Finding the biaxial strain in the (100) plane that gives HfSnO4 (Cmmm) a chosen band gap

Using LDA in GPAW, we look for the biaxial strain in the (100) plane at which HfSnO4 (Cmmm) has a band gap of 2.331 eV, give or take 0.010 eV. Runs are limited to -0.8, 0, +0.8 and +1.6 %, and no other setting can be chosen.

Our first setting is 0 %. The result is 2.474 eV. The result lies above the target. A second run at -0.8 % is needed to find the direction, and it gives 2.546 eV.

Drawing a straight line through the last two results, we expect the target near +1.59 %. We run the closest available setting, +1.6 %, and get 2.328 eV. With that, the target is reached within the tolerance and the workflow stops.